**A search among crystals that contain gallium for a chosen band gap**

We search 10 crystals that contain gallium for a crystal whose band gap is 2.48 eV to within 0.07 eV. Each candidate is calculated separately with revPBE, using PySCF. The crystal structures used here had been relaxed beforehand with PBE. We already have the mean atomic mass for each crystal, as follows.

```
candidate    structure  mean atomic mass (u)
Al2GaInP4        P-4m2                 45.30
GaInAsN           P3m1                 68.37
GaN          rock salt                 41.87
GaIn5Sb6            Pm                114.53
GaIn5N6             Pm                 60.66
GaN           wurtzite                 41.87
Ga2O3            P-3m1                 37.49
AlGaAsN           P3m1                 46.41
GaN        zinc blende                 41.87
Al3GaAsP3         Pmm2                 39.81
```

The choice is guided by earlier results for crystals that contain gallium, in which a higher mean atomic mass mostly goes with a smaller band gap.

The first candidate is GaInAsN, and its band gap comes out as 0.00 eV. Because the last result is too low, the next choice is Ga2O3, a crystal with a lower mean atomic mass (37.49 u). It gives 2.52 eV. That is within the tolerance, so the search ends with this crystal.